One candidate at a time, MACE-MPA-0 runs in MACE look for a crystal among 11 crystals of space group P3m1 that contain carbon with a bulk modulus of 243.1 GPa, within 8.0 GPa. Earlier calculations already provide the formation energies of the candidates, shown here:

\begin{tabular}{lr}
\hline
candidate & formation energy (eV/atom) \\
\hline
TaNbCrC3 & -0.3576 \\
Zr2HfCN2 & -1.5281 \\
Hf3Ta3Al2C4 & -0.7058 \\
ZrMoCN & -0.5089 \\
ZrHf2C2N & -1.3000 \\
NbV2BC2 & -0.4512 \\
TiMoC & -0.5172 \\
NbWC & -0.2962 \\
Si12SnC3 & 0.2739 \\
Si20Sn3C & 0.1229 \\
PtSi5SnC5 & -0.0311 \\
\hline
\end{tabular}

Since a higher formation energy has mostly meant a lower bulk modulus for crystals of space group P3m1 that contain carbon in earlier results, the next candidate is picked by its formation energy. NbV2BC2 comes first. Its bulk modulus is 297.2 GPa. This is too high. The next candidate should have a higher formation energy. PtSi5SnC5, at -0.0311 eV/atom, gives 165.8 GPa. A straight line through the two latest results reaches the target at a formation energy of about -0.2782 eV/atom. Next is NbWC, the closest left at -0.2962 eV/atom, giving 244.4 GPa. That matches the target of 243.1 GPa, so this is the crystal sought, found after three runs.